### Search over the shear strain between [001] and [100] for a target mean nearest-neighbour distance of Fe3CoNi4Pt4 (Pmm2)

For Fe3CoNi4Pt4 (Pmm2), the shear strain between [001] and [100] giving a mean nearest-neighbour distance of 2.514 Å (within 0.003 Å) is determined by a series of EAM runs in LAMMPS. Calculations are available for 0, +1.8, +3.6 and +5.4 % only.

The search is started at +3.6 %, which gives 2.494 Å. As the result is too low and its dependence on the setting is not yet known, +5.4 % is tried as a second point. It yields 2.472 Å. The target is estimated at about +2.0 % by a straight line through the last two points. A run at +1.8 %, the nearest available setting, gives 2.516 Å. With this, the tolerance is satisfied. In total, three runs were made.